Among 10 crystals that contain lanthanum, one is sought whose maximum zone-centre phonon frequency without LO shift equals 743.2 cm⁻¹, to within 20.0 cm⁻¹. Candidates are calculated one after another with MACE-MPA-0, using MACE.

The table below lists the volume per atom of every candidate, taken from earlier calculations.

```
candidate          volume per atom (Å³)
La2ScRuO6 (I4/m)                 12.976
La7Co3 (P6_3mc)                  27.835
LaIn2BO6 (R32)                   13.146
LaZnPO (R-3m)                    18.636
LaCoSb3 (C2/m)                   25.086
Ba2LaTaO6 (R-3)                  16.617
LaWO4 (Cmmm)                     15.039
La2MnAl8 (P4/mmm)                20.270
LaScInBiO6 (Pm)                  15.184
LaLuAl2O6 (Imm2)                 10.681
```

In crystals that contain lanthanum, a larger volume per atom has usually been associated with a lower maximum zone-centre phonon frequency without LO shift. This observation, limited to crystals that contain lanthanum, guides the order in which candidates are examined.

Starting with LaZnPO, the calculated maximum zone-centre phonon frequency without LO shift amounts to 394.5 cm⁻¹.

This result is too low, so a crystal with a smaller volume per atom is taken next: LaLuAl2O6, whose volume per atom is 10.681 Å³. It gives 730.0 cm⁻¹.

The result matches the target of 743.2 cm⁻¹, so this crystal is the one sought, found after two runs.